Selecting a crystal with a target bulk modulus from crystals of three elements

From 11 crystals of three elements, a crystal with a bulk modulus of 150 GPa, within 7 GPa, was sought. Each candidate was calculated individually with MACE-MPA-0 in MACE 0.3.16.

Previously calculated values of the volume per atom for the candidates are summarised below.

```
candidate        volume per atom (Å³)
MgTiO3 (R3c)                    10.60
Cs2TeI6 (Fm-3m)                 49.58
VMnN (I-4m2)                     9.88
LaScO3 (C2/c)                   13.56
Ga2AsP (P-4m2)                  22.20
GaIn3Sb4 (Cm)                   34.45
Fe2NiPt (Pmmm)                  12.87
InAlN2 (P3m1)                   13.15
NiRhRu2 (P3m1)                  13.31
InCu2Sb (Pmma)                  19.44
Si3SeO8 (C2)                    15.09
```

Among crystals of three elements, earlier results showed that the bulk modulus was mostly lower where the volume per atom was larger, and candidates were chosen accordingly.

A first calculation for Cs2TeI6 yielded a bulk modulus of 8 GPa. As the last result was too low, the search moved to a smaller volume per atom and took Ga2AsP (22.20 Å³), giving 76 GPa. The result was too low, so a crystal with a smaller volume per atom was chosen next: MgTiO3, with a volume per atom of 10.60 Å³. It gave 155 GPa. This crystal was therefore the one sought, and the search ended.